Among 8 crystals of space group R3m that contain selenium, we want one whose band gap comes to 0.769 eV, within 0.050 eV. The calculations use PBE in CP2K 2026.2, one candidate at a time. The crystal structures themselves come from an earlier relaxation with PBEsol, a separate method. We already have the mean atomic mass for all candidates, as listed here:

```
candidate    mean atomic mass (u)
Zn5SeS4                     53.41
Pb5Te2Se2S                 148.12
Zn4CdTe2Se3                 86.60
Zn5Se2S3                    58.10
GePb4Te4Se                 149.08
Sn4SeS7                     64.85
ZnCdTeSe                    96.09
MnCdTeSe                    93.48
```

Here is a helpful pattern from earlier results: among crystals of space group R3m that contain selenium, the band gap mostly falls as the mean atomic mass rises. So we let the mean atomic mass guide our choice.

We start with Zn5Se2S3. Its band gap comes out as 1.534 eV.

To bring the value down, we go to a crystal with a higher mean atomic mass: ZnCdTeSe, at 96.09 u. This gives 0.792 eV.

This crystal meets the target of 0.769 eV, so no more candidates need to be checked. In total the search took two runs.